Among 11 sheets that contain tungsten, a crystal is sought whose energy above the bulk is 0.553 J/m² ± 0.004 J/m². Candidates are calculated one by one with PBE+D3(BJ) in the unnamed plane-wave code.

Known mean nearest-neighbour distance of the candidates (earlier calculations):

| candidate | form | mean nearest-neighbour distance (Å) |
|---|---|---|
| W3Se2S4 | single layer | 2.436 |
| WTe2 | 2 layers | 2.747 |
| WMoTe4 | 4 layers | 2.740 |
| W2TeS3 | single layer | 2.459 |
| WTeS | single layer | 2.507 |
| TaNbWS6 | single layer | 2.440 |
| TaWSe4 | 2 layers | 2.552 |
| WS2 | single layer | 2.411 |
| WMoS4 | 4 layers | 2.403 |
| WSe2 | 4 layers | 2.535 |
| Cu2WP2Cl2 | 3 layers | 2.274 |

For sheets that contain tungsten, earlier results indicate that the energy above the bulk is mostly higher where the mean nearest-neighbour distance is larger. The search uses this as a guide.

The first run, on TaWSe4, yields 0.627 J/m². Since the value lies above the target, Cu2WP2Cl2 is chosen for its smaller mean nearest-neighbour distance of 2.274 Å. It yields 0.465 J/m². A straight line through the last two results puts the target at a mean nearest-neighbour distance of about 2.425 Å. Of the crystals left, W3Se2S4 comes nearest, with 2.436 Å, and gives 0.570 J/m². From a straight line through the two latest results, the mean nearest-neighbour distance sought is about 2.410 Å, so WS2, whose mean nearest-neighbour distance of 2.411 Å is nearest among those remaining, is calculated next. It gives 0.552 J/m². This is the crystal sought. The search is complete after four runs.